### Matching a target density within a set of crystals that contain magnesium

The task is to identify which of 8 crystals that contain magnesium has a density of 2.861 g/cm³, within 0.100 g/cm³. The density is calculated with PBE in VASP, one candidate at a time.

The mean atomic mass of each candidate is already known and is listed below.

| candidate | structure | mean atomic mass (u) |
|---|---|---|
| Mg2Zn2TeSeS2 | P1 | 56.3 |
| Mg2TiSiO6 | Cm | 22.1 |
| MgTa2Au | Pmmm | 145.8 |
| MgCuS2 | P-6m2 | 38.0 |
| K2MgSnO4 | F-43m | 35.7 |
| MgZn3S4 | Pm-3m | 43.6 |
| MgAl | WC type | 25.6 |
| MgAlAg2 | Heusler | 66.8 |

Since earlier results for crystals that contain magnesium show a higher density mostly where the mean atomic mass is higher, the candidates are chosen with this in view.

1. Starting with MgAlAg2, one obtains a density of 6.394 g/cm³.
2. This is too high, so a crystal with a lower mean atomic mass is taken next. The choice is MgAl, with a mean atomic mass of 25.6 u, and it gives 2.193 g/cm³.
3. Drawing a straight line through the two most recent results, one expects the target at a mean atomic mass of roughly 32.2 u. Among those left, K2MgSnO4 (35.7 u) is nearest, and its result is 2.700 g/cm³.
4. A linear estimate from the two latest results gives a mean atomic mass of approximately 38.9 u. Of the candidates not yet calculated, MgCuS2 lies nearest at 38.0 u, and it yields 3.079 g/cm³.

No untried candidate has a mean atomic mass between 35.7 u and 38.0 u, which is the range indicated by the results so far and by the rule guiding the search. The search is therefore closed after four runs. The closest result was 2.700 g/cm³, for K2MgSnO4.